### Searching crystals that contain lithium for a given volume per atom

Which of these 14 crystals that contain lithium reaches a volume per atom of 8.11 Å³, within 0.40 Å³? We find out by running rSCAN in VASP on one candidate after another.

Here are the candidates with their known mean atomic mass:

| candidate | structure | mean atomic mass (u) |
|---|---|---|
| LiGa3 | Cu3Au type | 54.03 |
| LiAlO2 | R-3m | 16.48 |
| LiAlAg2 | Heusler | 62.42 |
| LiNbO3 | R3c | 29.57 |
| Li5TaO5 | C2/m | 26.88 |
| LiSbTe2 | R-3m | 95.97 |
| Li2Cd4AuPt | R3m | 106.95 |
| LiTa2AgO6 | Cmmm | 57.27 |
| LiBF4 | P-43m | 15.62 |
| LiInAg2 | Heusler | 84.38 |
| LiTa2AgO6 | R3 | 57.27 |
| LiGaAg2 | Heusler | 73.10 |
| Li2PdO2 | Immm | 30.46 |
| LiCoO2 | R-3m | 24.47 |

Earlier results for crystals that contain lithium show that those with a higher mean atomic mass mostly have a larger volume per atom. We use this to guide the choice.

Starting with LiGa3, we get 16.00 Å³. Since the result is above the target, we pick LiAlO2, with a lower mean atomic mass of 16.48 u. Result: 7.93 Å³. The result for LiAlO2 is 7.93 Å³, which meets the target of 8.11 Å³, and we stop after two runs.